### Searching crystals of three elements for a target band gap

Among 9 crystals of three elements, one with a band gap of 1.19 eV (tolerance 0.20 eV) is wanted. Candidates are calculated singly with PBE0@PBE in GPAW. The crystal structures were relaxed beforehand with PBE.

For all candidates, the mean atomic mass is known in advance:

```
candidate   structure  mean atomic mass (u)
Ge3Sn3N8           Pm                    49
LiAlO2           R-3m                    16
Rb2SnO2    P2_12_12_1                    64
SrSnSe2          Imma                    91
Zr3HfO8          Amm2                    48
Zr3HfO8         P-4m2                    48
NaTaO3            R3c                    50
Mg2CdO3          Immm                    35
HfSiO4           Cmmm                    45
```

Earlier results for crystals of three elements show that those with a higher mean atomic mass mostly have a smaller band gap. This guides the choice of the next candidate.

For Mg2CdO3, the first candidate, the calculated band gap is 3.72 eV. That is too high, so a crystal with a higher mean atomic mass comes next: NaTaO3, with a mean atomic mass of 50 u. It gives 5.30 eV. For NaTaO3, the result moved the wrong way. The mean atomic mass is evidently not the only factor. Since the value is too high, we choose SrSnSe2, whose mean atomic mass is higher at 91 u. The result is 1.31 eV. This crystal meets the target of 1.19 eV within tolerance, so the search stops.